Our goal is a density of 2.477 g/cm³ for RbH (rock salt), within 0.060 g/cm³, and the setting we can change is the share of Rb replaced by K. We find it by running PBEsol calculations in VASP 6.6.1. To answer this, we work with a short list of settings: 0, 25, 50, 75 and 100 %. No other settings can be used for the runs.

The search starts at 75 %, where the result is 1.857 g/cm³. So far the value is too low. To learn which way to move, we need a second point, and we take it at 100 %. The result is 1.514 g/cm³. The last two runs define a straight line, and that line reaches the target near 30 %. The closest setting on offer is 25 %. It gives 2.476 g/cm³. This is close enough to the target of 2.477 g/cm³, so the search ends after three runs.

The following table gathers the runs we have just walked through, from first to last.

```json
[
  {"share replaced (%)": 75, "density (g/cm³)": 1.857},
  {"share replaced (%)": 100, "density (g/cm³)": 1.514},
  {"share replaced (%)": 25, "density (g/cm³)": 2.476}
]
```